# The density of CrMoN2 (P-3m1) and the share of Cr replaced by Ti needed to hit the target

The question was what share of Cr replaced by Ti brings the density of CrMoN2 (P-3m1) to 7.91 g/cm³, give or take 0.03 g/cm³. I searched for the answer with MACE-MPA-0 in MACE 0.3.16. Any run I do has to be at one of 0, 33.3, 66.7 and 100 %, as no other settings are possible.

At 33.3 %, the first result was 7.67 g/cm³. The value was below the target. Since a single run doesn't show the direction, I made a second one at 66.7 %, which gave 7.43 g/cm³. This made things worse, so I went the other way, to 0 %, and found 7.89 g/cm³. That falls within the tolerance, so I did not need further runs. It took three runs in all.